Using VASP 6.6.1 with LDA, I went through 9 films that contain selenium one at a time to find one with an ionisation energy of 5.27 eV, within 0.03 eV. Before these calculations, the structures had been relaxed with r2SCAN. The table lists the band gap of each candidate, known from previous calculations.

| candidate | crystal structure | film | band gap (eV) |
|---|---|---|---|
| Cd2TeSe(010) | Pmn2_1 | 8.9 Å | 1.19 |
| InAgSe2(110) | I-42d | 8.6 Å | 1.02 |
| Zn2CdSe3(11-20) | P3m1 | 4.1 Å | 2.10 |
| Sn3TeSe2(100) | Immm | 8.7 Å | 0.39 |
| ZnCd2Te2Se(010) | Imm2 | 4.4 Å | 1.40 |
| Cd3Te2Se(010) | Imm2 | 20.2 Å | 0.72 |
| InCuSe2(110) | I-42d | 8.2 Å | 0.62 |
| ZnPbSeS(10-10) | P6_3mc | 10.2 Å | 1.12 |
| BeSe(110) | zinc blende | 9.2 Å | 2.11 |

Past results on films that contain selenium point one way. A larger band gap usually comes with a higher ionisation energy, and that helps decide what to try.

Starting with Cd2TeSe(010), the calculated ionisation energy is 5.66 eV. Too high. Going to a smaller band gap, I picked Cd3Te2Se(010) (0.72 eV), which gives 5.50 eV. The result is above the target, so the next candidate should have a smaller band gap. Sn3TeSe2(100) has 0.39 eV and comes out at 4.61 eV. A linear estimate from the two most recent results suggests a band gap of approximately 0.63 eV. The nearest remaining candidate is InCuSe2(110), with 0.62 eV, which yields 5.28 eV. That matches the target of 5.27 eV, and the search is done after four runs.